Search among films with (11-20) faces for a target electron affinity

To find which of 10 films with (11-20) faces reaches an electron affinity of 0.7 eV within 0.1 eV, we ran HSE06@PBE calculations in GPAW 26.7.0, one candidate at a time. Before these calculations, all structures had already been relaxed with PBE. The band gap of each candidate was already known from earlier calculations and is listed below.

| candidate | crystal structure | film | band gap (eV) |
|---|---|---|---|
| Y2Al2SO5(11-20) | – | 11 Å, S at the surface | 4.562 |
| AlGaSbP(11-20) | R3m | 8.3 Å | 1.504 |
| LiYNCl(11-20) | R3m | 3.5 Å | 2.807 |
| MgZnTe2(11-20) | P3m1 | 6.7 Å | 3.075 |
| BaSrO2(11-20) | R-3m | 7.6 Å | 3.026 |
| HfSiC2(11-20) | P6_3mc | 8.3 Å | 1.833 |
| SiSnC2(11-20) | R3m | 6.7 Å | 1.083 |
| SrCaBr4(11-20) | R-3m | 7.8 Å | 4.555 |
| ZnCdSe2(11-20) | R3m | 6.3 Å | 2.454 |
| CsRbF2(11-20) | R-3m | 8.4 Å | 6.200 |

For films with (11-20) faces, earlier results indicated that the electron affinity is mostly smaller where the band gap is larger. The choice was guided by this. First calculated was BaSrO2(11-20), with an electron affinity of 1.1 eV. Too high. The next candidate, MgZnTe2(11-20), had a larger band gap of 3.075 eV and came out at 3.0 eV. For MgZnTe2(11-20), the value moved away from the target, which showed that the band gap was not the only factor. We carried on with the search. Since the result was too high, we chose CsRbF2(11-20), with a larger band gap (6.200 eV). Its result was 0.7 eV. This was the crystal we were looking for, so the search ended after three runs.